The target is an in-plane stress of -5.898 GPa for Ti3NbO8 (C2/m), within 0.700 GPa. The setting to vary is biaxial strain in the (100) plane. Each run uses r2SCAN in VASP. The settings at which a calculation may be performed are restricted to -2.4, -1.2, +1.2 and +2.4 %.

A first calculation at +1.2 % gives 3.829 GPa. So far the result was too high. It is known that more stretching needs more tensile stress. That pointed to -1.2 % as the next setting. The run gave -3.694 GPa. The last two runs give a straight line. That line hits the target at roughly -1.9 %. So the next run is at -2.4 %. It yields -7.392 GPa. Here the search stops without success. The results for -2.4 % and -1.2 % lie on either side of -5.898 GPa. No setting sits between these two. Neither result falls within the tolerance. Of the two, -2.4 % is closer, giving -7.392 GPa. A linear estimate places the target near -1.9 %.